Calculations with PBE in GPAW are used to find the biaxial strain in the (0001) plane that brings the volume per atom of Li5Sb (R32) to 18.9 Å³, within 0.1 Å³. Calculations can be done at -0.8, 0, +0.8 and +1.6 % and at no other setting.

The search begins at 0 %, with a result of 18.4 Å³. It is known that stretching a crystal usually gives it more volume. With the current value too low, the search continues at +0.8 %, which yields 18.6 Å³. A straight line through the last two runs reaches the target at about +2.00 %. The nearest setting available is +1.6 %, which gives 18.9 Å³. With this value the target of 18.9 Å³ is met, and no further run is needed.